Goal for La2SO2 (P-3m1): find the biaxial strain in the (11-20) plane that gives a volume per atom of 19.75 Å³, to within 0.04 Å³. Runs are done in CP2K at the optB88-vdW level. Calculations are limited to -1.2, 0, +1.2 and +2.4 %.

Starting at +1.2 %, the calculation gives 20.32 Å³. So far the value is too high. Known from physics: stretching a crystal usually gives it more volume. Next run uses 0 % and gives 20.05 Å³. A straight line through the last two runs reaches the target at about -1.3 %. The nearest available setting is -1.2 %, which gives 19.78 Å³. Result accepted: -1.2 % gives 19.78 Å³, close enough to 19.75 Å³, after three runs.